Target: a band gap of 3.666 eV for TiSiO4 (C2), within 0.007 eV. Setting to vary: biaxial strain in the (001) plane. Each value is calculated with LDA in VASP 6.6.1. The atomic positions and cells were first relaxed with PBE. The available settings are 0, +0.5, +1 and +1.5 %. No other values can be run.

The search begins at 0 %, where the value is 3.715 eV.

The first run used the setting at one end of the range, and its value came out too high. Only settings on one side remain, so +1 % is next. It gives 3.650 eV.

So the answer lies between 0 % and +1 %. Next we try +0.5 %. Result: 3.687 eV.

Result: no setting works. +0.5 % and +1 % sit next to each other and bracket 3.666 eV. Neither is close enough. The nearest is +1 % at 3.650 eV. Interpolating linearly between them gives about +0.78 %.